Finding the pressure at which La2Al6AuPt (Cm) reaches a target lattice parameter b

To answer at which pressure the lattice parameter b of La2Al6AuPt (Cm) reaches 4.285 Å within 0.006 Å, runs with PBEsol in Quantum ESPRESSO are carried out. Only the settings 0, 1, 2 and 4 GPa were available for the runs.

At 0 GPa, the first run yields 4.333 Å. It is known that pressure usually shortens the lattice parameters. With the present value too high, the next run therefore uses 2 GPa, which yields 4.301 Å. Although the last step moved toward the target, it fell short, and 4 GPa is tried next, giving 4.271 Å. Between the neighbouring settings 2 GPa and 4 GPa, the results bracket the target of 4.285 Å without either falling inside the tolerance. The search therefore finds no suitable setting. Closest is 4 GPa, which gives 4.271 Å, and a straight line between the two results meets the target at about 3.1 GPa.